Finding the pressure at which Mg2ZnC3N6 (C2/m) reaches a target static permittivity

To determine at which pressure the static permittivity of Mg2ZnC3N6 (C2/m) comes to 9.7 (within 0.1), we performed a series of r2SCAN calculations with the unnamed code. Runs can be carried out only at 0, 4, 8 and 16 GPa, with no intermediate settings.

At 0 GPa, the initial run returns 10.8. With the first run placed at one end of the range of settings and its result too high, all remaining candidates lie on a single side. Among them, 4 GPa comes next, and it gives 9.7. This value is within the tolerance, so the search ends after two runs.